Screening crystals of two elements for a target band gap

Problem: which of 10 crystals of two elements has a band gap of 4.756 eV, within 0.100 eV? The band gap is calculated for one candidate at a time with HSE06+D3(BJ) in the unnamed code. Before these calculations, all structures were relaxed with a different method, PBEsol. Already available for each candidate is its mean atomic mass, as listed here.

| candidate | mean atomic mass (u) |
|---|---|
| TeO3 (R-3c) | 44 |
| AlN (P6_3/mmc) | 20 |
| K2S3 (Cmc2_1) | 35 |
| TiCl2 (fluorite) | 40 |
| AlN (wurtzite) | 20 |
| Cu2O (Pn-3m) | 48 |
| AlN (zinc blende) | 20 |
| Al2O3 (R-3) | 20 |
| TiBr2 (fluorite) | 69 |
| InSe (Pnnm) | 97 |

For crystals of two elements, a higher mean atomic mass mostly goes with a smaller band gap, as earlier results show. We use this to choose.

The first candidate is K2S3, whose band gap comes out as 2.367 eV. To bring the value up, the next candidate has a lower mean atomic mass: AlN (P6_3/mmc) (20 u). It returns 4.691 eV. Here we have found the crystal in question, and no further run is needed.